The aim was to find which of 8 crystals with the cubic Laves structure had a bulk modulus of 145.7 GPa, within 4.0 GPa. The bulk modulus was calculated with SevenNet-l3i5 in SevenNet for one candidate at a time. Earlier calculations had already provided the volume per atom for each candidate, as shown below.

| candidate | volume per atom (Å³) |
|---|---|
| SrAl2 | 23.7 |
| CaAl2 | 21.5 |
| BaAl2 | 26.2 |
| LuAl2 | 19.4 |
| Li2Lu | 22.2 |
| NbZn2 | 15.1 |
| HfNb2 | 19.8 |
| Li2La | 26.2 |

Among crystals with the cubic Laves structure, a larger volume per atom had been found mostly to go with a lower bulk modulus in earlier results. The search made use of this trend.

The first candidate was LuAl2, whose bulk modulus came out as 83.6 GPa. Being too low, the result led to the choice of NbZn2, a crystal with a smaller volume per atom of 15.1 Å³, which yielded 147.2 GPa. The crystal was therefore the one sought, and the search concluded.